The aim is a lattice parameter b of 8.0814 Å (tolerance 0.0100 Å) for Cd4Hg2Se5S (Cm), to be reached by adjusting the share of Hg replaced by Zn. All runs are carried out with UPET at the PET-OMat-S+D3(BJ) level. No settings other than 0, 25, 50, 75 and 100 % are available for runs.

The search is begun at 50 %, where 8.1462 Å is found. Too high a value is obtained, and with one run alone the direction cannot be judged. A second run at 0 % gives 8.2587 Å. The last two runs, joined by a straight line, put the target at roughly 79 %. The run is made at 75 %, the nearest available setting, and gives 8.1045 Å. Since the target was approached but not reached, the search is continued to 100 %, where 8.0562 Å is obtained. Between the neighbouring settings 75 % and 100 % no further setting is available, and the target of 8.0814 Å falls between their results. Neither result is within the tolerance. The best approximation is 8.1045 Å, obtained at 75 %. By interpolation along a straight line, the target would be reached at about 87 %.